I searched 14 crystals of two elements for a minimum optical phonon frequency of 113.6 cm⁻¹, allowing 10.0 cm⁻¹. The calculations were made with MACE-MPA-0 in MACE, one candidate after another. The following table gives the volume per atom of the candidates, taken from earlier calculations.

| candidate | structure | volume per atom (Å³) |
|---|---|---|
| ZrMo2 | cubic Laves | 18.330 |
| ScH2 | fluorite | 9.013 |
| LiAg2 | P-62m | 16.890 |
| TcW3 | Pm-3n | 15.396 |
| CuRh | Pmma | 13.208 |
| HfSe2 | I-42d | 33.883 |
| HfSi2 | Fddd | 16.130 |
| LiH | P6_3/mmc | 9.560 |
| FeSi | P2_13 | 10.744 |
| AuPd3 | Cu3Au type | 16.063 |
| Al7Ag | Pmmm | 16.582 |
| Ge3Sn | Cmmm | 22.099 |
| TiSn | P6_3/mmc | 26.488 |
| Al2Co | antifluorite | 14.817 |

In earlier results for crystals of two elements, the volumes per atom and minimum optical phonon frequencies mostly move in opposite directions, a larger volume per atom going with a lower minimum optical phonon frequency. I used this when choosing among the candidates. The first candidate was HfSi2, for which the minimum optical phonon frequency came out as 100.1 cm⁻¹. Since this falls short of the target, I turned to a crystal with a smaller volume per atom, namely AuPd3 (16.063 Å³), and obtained 114.6 cm⁻¹. That result identifies the crystal I was looking for, and no further candidates were examined.